Which of 9 crystals of three elements has a transverse speed of sound of 4.003 km/s within 0.070 km/s? To answer this, the transverse speed of sound was calculated candidate by candidate using PBEsol in VASP.

Values of the mean nearest-neighbour distance from earlier calculations are collected below for all candidates.

| candidate | mean nearest-neighbour distance (Å) |
|---|---|
| LuNi2Ge2 (I4/mmm) | 2.464 |
| IrSnO4 (I4_1md) | 1.998 |
| CsMnH3 (cubic perovskite) | 2.226 |
| TiCuW (P4/nmm) | 2.620 |
| Zn2CdTe3 (P3m1) | 2.656 |
| RuSO (Pmn2_1) | 1.869 |
| Cr2Pd5Pt (I4/mmm) | 2.712 |
| Al2GaN3 (I4/mmm) | 2.027 |
| TiCo2Mo (Cmmm) | 2.574 |

Within crystals of three elements, earlier results link a larger mean nearest-neighbour distance to a lower transverse speed of sound in most cases. The candidates were chosen on this basis.

The first candidate is TiCo2Mo, with a transverse speed of sound of 2.784 km/s.

The result is too low. The next candidate, CsMnH3, has a smaller mean nearest-neighbour distance (2.226 Å) and gives 2.583 km/s.

CsMnH3 moved the result away from the target. The mean nearest-neighbour distance thus does not fully govern the outcome, and the search was continued. To raise the result, a candidate with a smaller mean nearest-neighbour distance was selected: IrSnO4, with 1.998 Å. It gives 3.058 km/s.

Since the value falls short of the target, RuSO was taken next because of its smaller mean nearest-neighbour distance of 1.869 Å. The result is 4.006 km/s.

The result matches the target of 4.003 km/s within the tolerance, so this is the crystal sought.